The aim is to find, among 10 crystals of three elements, a crystal whose formation energy is −0.3792 eV/atom within 0.0300 eV/atom. Each candidate is calculated in turn with r2SCAN in VASP.

From earlier calculations, the mean nearest-neighbour distance of every candidate is already known.

| candidate | structure | mean nearest-neighbour distance (Å) |
|---|---|---|
| VPbS2 | P6_3/mmc | 2.50 |
| Cd3SnTe4 | P4/mmm | 3.03 |
| Al2RhRu | P2/m | 2.56 |
| TiTaAl4 | Amm2 | 2.72 |
| Ti2WGe6 | C222 | 2.63 |
| Hg3Te2Se | C222_1 | 2.74 |
| TaNbAs2 | Pc | 2.62 |
| Cd4HgSe5 | Imm2 | 2.66 |
| Al2AsP | R3m | 2.39 |
| Ba2MoO4 | I4/mmm | 2.23 |

Earlier results for crystals of three elements show that those with a larger mean nearest-neighbour distance mostly have a higher formation energy, and this guides the choice. First up is Al2RhRu, with a result of −0.9994 eV/atom. That lies below the target. Choosing a larger mean nearest-neighbour distance leads to Hg3Te2Se, at 2.74 Å, which gives −0.2046 eV/atom. A straight line through the last two results puts the target at a mean nearest-neighbour distance of about 2.70 Å. Of those left, TiTaAl4 comes nearest (2.72 Å), and it gives −0.3863 eV/atom. This crystal meets the target within the tolerance, which ends the search.